Among 10 crystals that contain scandium, I looked for one with a band gap of 1.4 eV within 0.2 eV, calculating the band gap with r2SCAN in VASP for one candidate at a time. Earlier calculations provide the mean nearest-neighbour distance for each of the candidates. These values are collected in the table below.

```
candidate,mean nearest-neighbour distance (Å)
LaScO3 (C2/m),2.1111
Sc5InN6 (P4/mmm),2.2437
ScAl2InN4 (P4/mmm),2.1501
Sc5Al3N8 (R-3m),2.1527
ScTaO4 (I4_1/a),1.9418
ScCuF4 (R-3m),2.1277
YSc2AlSi4O14 (C2),1.7044
Sc3AlIn3N7 (Cm),2.2023
Sc5Al2Sb7 (C2/m),2.8959
ScGaPt2 (Heusler),2.7581
```

I chose candidates using a trend seen in earlier results for crystals that contain scandium: those with a larger mean nearest-neighbour distance mostly have a smaller band gap.

The search opened with Sc5Al2Sb7, which yielded 0.0 eV. With the result too low, I selected ScGaPt2, which has a smaller mean nearest-neighbour distance of 2.7581 Å. It yielded 0.0 eV. Since the result is below the target, the next candidate was Sc5InN6, with a smaller mean nearest-neighbour distance of 2.2437 Å. This gave 0.5 eV. The value falls short of the target. I therefore chose a candidate with a smaller mean nearest-neighbour distance, namely LaScO3 (2.1111 Å), and obtained 3.4 eV. Drawing a straight line through the two most recent points, I expect the target at a mean nearest-neighbour distance of roughly 2.2025 Å. I therefore calculated Sc3AlIn3N7, whose mean nearest-neighbour distance of 2.2023 Å is the closest left, and obtained 1.7 eV. The search did not yield a crystal with the target value of 1.4 eV. From the trend in my results and the rule I followed, the mean nearest-neighbour distance of such a crystal should lie between 2.2023 Å and 2.2437 Å, but no candidate that I have not yet computed falls there. The closest was Sc3AlIn3N7, with 1.7 eV.